At what pressure would the minimum direct gap of MgFePbH6 (F-43m) reach 0.775 eV, within 0.020 eV? Calculations with r2SCAN in GPAW 26.7.0 were used to find out. Before these calculations, the crystal structures had been relaxed with PBEsol. Only a fixed set of settings was available for the simulations: 0, 4, 8, 12 and 16 GPa.

The initial run was made at 0 GPa and gave 1.153 eV. The first run had used the setting at one end of the range, and its value came out too high. That left only settings on one side, so the next run used 8 GPa, which gave 0.904 eV. According to a linear estimate from the last two points, the target lay at about 12.1 GPa. The run at 12 GPa, the nearest setting, gave 0.781 eV. With that, the target of 0.775 eV was met, and the search stopped.

The table below lists every run described above, in the order in which it was made.

```
pressure (GPa)  minimum direct gap (eV)
0                                 1.153
8                                 0.904
12                                0.781
```